Task: pick out, from 11 crystals of three elements, one with an effective hole mass of 1.25 mₑ (within 0.03 mₑ). The effective hole mass comes from r2SCAN+D3(BJ) runs in GPAW, one crystal per run. The geometries come from an earlier relaxation with PBEsol. Each candidate's minimum direct gap is already known from earlier work. Here they are.

\begin{tabular}{lr}
\hline
candidate & minimum direct gap (eV) \\
\hline
ZnGeP2 (I-42d) & 1.607 \\
Al2InSb3 (I-4m2) & 1.322 \\
CaBe2Sb2 (P-3m1) & 1.329 \\
GaAgTe2 (I-42d) & 0.752 \\
Cs2RbI3 (I4/mmm) & 4.544 \\
In3AsP2 (Imm2) & 0.728 \\
Al4GaAs5 (Imm2) & 1.861 \\
MgZnO2 (P-6m2) & 2.556 \\
InAlN2 (Pmc2\_1) & 1.798 \\
GaAlP2 (P-4m2) & 1.989 \\
Al3As2P (I-4m2) & 2.188 \\
\hline
\end{tabular}

In crystals of three elements, minimum direct gap and effective hole mass mostly move together. Those with a larger minimum direct gap tend to have a larger effective hole mass. We choose with this in mind.

1. First up is MgZnO2, with a result of 1.02 mₑ.
2. This is below the target. Next comes Cs2RbI3, whose minimum direct gap is larger: 4.544 eV. It gives 1.24 mₑ.

That matches 1.25 mₑ. The search ends after two runs.